The question is at which share of Sc replaced by La the volume per atom of ScAs (rock salt) reaches 23.461 Å³, within 0.500 Å³. We answer it with PBEsol calculations in Quantum ESPRESSO. Each run must use one of the settings 0, 25, 50, 75 and 100 %. Other settings are not available.

We start at 100 % and obtain 28.550 Å³. Because the opening run was made at an extreme setting and already gave a value that is too high, the search can only move in one direction. We continue with 50 %, which yields 24.634 Å³.

Drawing a straight line through the last two results, we expect the target near 35 %. The closest setting we can use is 25 %. It gives 22.319 Å³. Result of the search: no setting found. Neighbouring settings 25 % and 50 % give values on either side of the target of 23.461 Å³, and both are outside the tolerance. Closest setting: 25 %, at 22.319 Å³. Linear estimate for the target: about 37 %.